Finding the biaxial strain in the (100) plane at which MgZnSi2O6 (Cm) reaches a set volume per atom

Aim of these runs: find the biaxial strain in the (100) plane at which the volume per atom of MgZnSi2O6 (Cm) comes to 10.06 Å³ within 0.01 Å³. Method: rigid-ion Morse, program: LAMMPS. The settings available to me are 0, +0.5, +1 and +1.5 %, and no others.

First run at +1.5 %: 10.14 Å³.
The value so far is too high. Since stretching a crystal usually gives it more volume, I moved to +1 %, which gives 10.10 Å³.
From a straight line through the last two runs the target should lie at about +0.50 %. At +0.5 %, the closest I can use, I get 10.07 Å³.
That is inside the tolerance, and I need no further runs.

All runs described above are listed below in the order I made them.

| strain (%) | volume per atom (Å³) |
|---|---|
| 1.5 | 10.14 |
| 1 | 10.10 |
| 0.5 | 10.07 |